Task: among 11 crystals that contain molybdenum, find one with a formation energy of -0.789 eV/atom ± 0.020 eV/atom. Candidates are calculated one by one with rev-vdW-DF2 in VASP.

For reference, the volume per atom of each candidate, known from previous calculations, is tabulated here.

```
candidate   structure  volume per atom (Å³)
VMo3Te3Se5       P3m1                 22.15
ReMoSe4            Cm                 20.34
ReMoTe2Se2       P3m1                 22.53
W3MoSe4S4          Pm                 19.26
TiNb2MoSe8       Pmm2                 21.51
WMoTeSe3        P-3m1                 21.72
TiMo2S6         P-31m                 17.76
TaReMo2S8        P2/m                 17.82
Nb2WMoS8        P-6m2                 18.55
VMo3Te4Se4         Cm                 22.66
TiMoTe4        Pmn2_1                 25.50
```

Previous results show that, for crystals that contain molybdenum, the volumes per atom and formation energies mostly rise together: a larger volume per atom goes with a higher formation energy. The choice was made accordingly.

For VMo3Te3Se5, taken first, the formation energy is found to be -0.513 eV/atom.

To bring the value down, W3MoSe4S4 is calculated (volume per atom 19.26 Å³, smaller): -0.782 eV/atom.

This result meets the target of -0.789 eV/atom, so the crystal sought has been found, after two runs.